### How the density of SnPb4Te2S3 (I4mm) depends on biaxial strain in the (001) plane

At what biaxial strain in the (001) plane does the density of SnPb4Te2S3 (I4mm) come to 7.3 g/cm³, to within 0.1 g/cm³? I looked for it with LDA, run in VASP. At the moment the only settings I can compute are -1.5, 0, +1.5 and +3 %.

I started at 0 %. That gives 7.7 g/cm³. The current value is too high. The relevant fact here is that stretching a crystal usually lowers its density. Following it, the next setting is +1.5 %. That run gives 7.5 g/cm³. The linear estimate from the last two runs is about +3.0 %. I used +3 %, the closest setting, and got 7.3 g/cm³. That is within the tolerance, so the search stops here.